### Searching crystals that contain arsenic for a chosen Debye temperature

Which of 13 crystals that contain arsenic has a Debye temperature of 71.6 K, to within 10.0 K? We calculate the Debye temperature for one candidate at a time, using MACE-MPA-0 in MACE 0.3.16.

The following table gives the mean atomic mass of each candidate. These values are already known.

```
candidate          structure  mean atomic mass (u)
BAsO4                    I-4                  25.0
Sr2Pd4SbAs2P            P4mm                  90.3
Al8In2Sb4AsP5             Cm                  58.1
FeSiAs          half-Heusler                  53.0
Al4Ga2As5P                Cm                  54.4
Al2GaIn3Sb3As3          Pmm2                  88.2
GaAlAs2                  R3m                  61.6
Al2GaIn3Sb4As2            C2                  92.1
Tl3AsSe2S                 Cm                 125.4
InBAsN                  P3m1                  53.6
Ag3AsO3                  R3c                  63.8
Al4AsP3                  R3m                  34.5
CdSnAs2                I-42d                  95.2
```

A helpful pattern from earlier results on crystals that contain arsenic is that a higher mean atomic mass usually comes with a lower Debye temperature. We follow it when choosing. The first candidate is Al4Ga2As5P. Its Debye temperature comes out as 347.2 K. We are above the target, so we go to Tl3AsSe2S, whose mean atomic mass is higher at 125.4 u. This gives 75.8 K. That falls within the tolerance, so the search among the crystals is complete.